Task: find which of 12 crystals that contain magnesium has a minimum direct gap of 4.23 eV within 0.10 eV, calculating the minimum direct gap with mBJ in VASP for one candidate at a time. Before these calculations, the structures were relaxed using r2SCAN. Each candidate's mean atomic mass is known beforehand and given below.

| candidate | structure | mean atomic mass (u) |
|---|---|---|
| MgCr2O4 | I4_1/amd | 27.47 |
| CaMgNCl | I-4m2 | 28.46 |
| Mg3P2 | P-3m1 | 26.97 |
| MgAg2SnTe3S | Cc | 96.70 |
| MgSe | NiAs type | 51.64 |
| Mg2Pb | antifluorite | 85.27 |
| Mg3ZnTe4 | Cmmm | 81.09 |
| MgCdGePbO6 | R3 | 51.25 |
| Mg3Zn2CdS6 | Pm | 42.37 |
| MgZnS2 | Cm | 38.45 |
| MgTiO3 | P4mm | 24.03 |
| MgZnMo2O8 | P2 | 34.13 |

For crystals that contain magnesium, earlier results link a higher mean atomic mass mostly to a smaller minimum direct gap. The next candidate is picked accordingly.

First: MgAg2SnTe3S, giving 0.57 eV. Too low. Next is CaMgNCl, whose mean atomic mass is lower (28.46 u). Result: 2.70 eV. Too low, hence MgTiO3, with mean atomic mass 24.03 u, which is lower. It gives 4.24 eV. This matches 4.23 eV within the tolerance, so this crystal is the one looked for.